**Searching crystals of space group R-3 for a target refractive index at 589 nm with excitons**

This section describes a search over 8 crystals of space group R-3. The target is a refractive index at 589 nm with excitons of 1.591, with a tolerance of 0.030, and each refractive index at 589 nm with excitons is computed with HSE06+BSE in VASP 6.6.1, one candidate at a time. Structural relaxation was done beforehand with r2SCAN. The candidates and their energy of the first bright exciton, as known from earlier calculations, are these:

| candidate | first bright exciton (eV) |
|---|---|
| RbAlC2O6 | 5.893 |
| ZrZnF6 | 6.521 |
| KAlC2O6 | 5.964 |
| CsAlC2O6 | 5.742 |
| KTaO3 | 4.701 |
| HfZnF6 | 7.345 |
| CaTiO3 | 4.483 |
| AgNbO3 | 3.305 |

In crystals of space group R-3, as earlier results show, the refractive index at 589 nm with excitons mostly decreases as the energy of the first bright exciton becomes higher. This served as our guide in the search.

The first candidate is HfZnF6, and its refractive index at 589 nm with excitons comes out as 1.555. The last result falls short, so we go to ZrZnF6, where the energy of the first bright exciton is lower (6.521 eV). The calculation gives 1.571. That matches the target of 1.591, and the search stops after two runs.